Calculations with VASP at the r2SCAN level are used to find the biaxial strain in the (110) plane at which LiCl (rock salt) has a strain normal to the plane of -1.02 % ± 0.10 %. No runs are provided outside the set -2, -1, +1 and +2 %.

The search starts at -2 %, which gives 1.13 %. The current value is too high. Since a crystal that is stretched in a plane usually gets thinner across it, the next setting is +1 %, which gives -0.51 %.

A linear estimate based on the last two runs gives +1.9 %. The closest available setting is +2 %. It yields -0.96 %. That lies within the tolerance, so no further runs are made.